**ZrW3Se8 (Pmm2): strain along [001] under uniaxial stress required for a given transverse strain**

Task: find the strain along [001] under uniaxial stress at which the transverse strain of ZrW3Se8 (Pmm2) reaches 0.099 %, within 0.020 %. Calculations use GFN1-xTB in tblite. Calculations are restricted to the settings -1, -0.5, +0.5 and +1 %.

A first run at +1 % gives a value of −0.196 %. Status: the value is too low. It is known that a crystal that is stretched in one direction usually shrinks across it. Setting −0.5 % lies on the side this indicates, and its result is 0.101 %. The search ends here, since the result is close enough to the target. Total: two runs. Exactly 0.099 % would correspond to about −0.490 %, by interpolation between runs.